Calculations with PET-MAD-S 1.6 in UPET 0.3.1, one candidate at a time, look for a bulk modulus of 211.94 GPa within 6.00 GPa among 14 crystals that contain zirconium. The formation energy of the candidates, from earlier calculations:

<table>
<tr><th>candidate</th><th>formation energy (eV/atom)</th></tr>
<tr><td>CsZrCuN2 (P-4m2)</td><td>-0.705</td></tr>
<tr><td>LaZr3Si4 (Pm)</td><td>-0.828</td></tr>
<tr><td>Zr2HfN4 (Imma)</td><td>-1.886</td></tr>
<tr><td>ZrTi2SnS8 (C2/m)</td><td>-1.320</td></tr>
<tr><td>ZrHf3N4 (R-3m)</td><td>-1.931</td></tr>
<tr><td>Zr2HfTiN4 (Cmme)</td><td>-1.939</td></tr>
<tr><td>Zr3Hf4C3N4 (I4mm)</td><td>-1.635</td></tr>
<tr><td>ZrHfTi2S8 (P1)</td><td>-1.503</td></tr>
<tr><td>ZrHfTi2N4 (R-3m)</td><td>-1.937</td></tr>
<tr><td>ZrZnN2 (P3m1)</td><td>-1.174</td></tr>
<tr><td>Zr2AlSb (Pmn2_1)</td><td>-0.653</td></tr>
<tr><td>ZrW2N3 (Cmc2_1)</td><td>-0.715</td></tr>
<tr><td>ZrHf5Ga2N2 (Cm)</td><td>-1.121</td></tr>
<tr><td>ZrHf2TiN4 (Cm)</td><td>-1.938</td></tr>
</table>

In earlier results for crystals that contain zirconium, formation energies and bulk moduli mostly move in opposite directions: a higher formation energy usually means a lower bulk modulus. This guides the choice.

For ZrHf2TiN4, the first candidate, bulk modulus is 222.07 GPa.

The result is too high, which points to a higher formation energy. The next candidate is therefore Zr2HfN4, with a formation energy of -1.886 eV/atom, and it gives 221.12 GPa.

Above the target, so a higher formation energy is tried next. Zr3Hf4C3N4, at -1.635 eV/atom, gives 214.54 GPa.

This crystal is the one looked for, and the search ends here.